# Matching a required band gap among crystals that contain arsenic

Among 11 crystals that contain arsenic, one with a band gap of 1.390 eV to within 0.060 eV is sought. Each candidate in turn is calculated with PBE+D3(BJ) in Quantum ESPRESSO 7.5. Relaxation of the crystal structures had been done with PBEsol before the present calculations. Below, each candidate is listed with its mean atomic mass, which is already known.

| candidate | structure | mean atomic mass (u) |
|---|---|---|
| Ga4AsPN2 | P-42m | 51.60 |
| InBAsP | Pmn2_1 | 57.88 |
| Al5As4P | I-4m2 | 46.56 |
| AlBAs2 | P3m1 | 46.91 |
| Ca3Ag3AsP2 | P-6 | 64.52 |
| La2AlAs3 | P-6m2 | 88.26 |
| Al3As2P | P3m1 | 43.63 |
| Na6AsPS8 | P-4 | 31.27 |
| Al3BiAs2 | I-4m2 | 73.30 |
| AlGaIn2As3P | Pmm2 | 72.76 |
| Na3AsS4 | P-42_1c | 34.02 |

Previous results for crystals that contain arsenic show mean atomic mass and band gap mostly moving in opposite directions, those with a higher mean atomic mass having a smaller band gap. This guides the selection.

For Na3AsS4, the first candidate, the calculated band gap is 1.466 eV. The result is too high. The next candidate therefore has a higher mean atomic mass: Al5As4P, at 46.56 u, which gives 1.440 eV. It is thus the crystal that was looked for.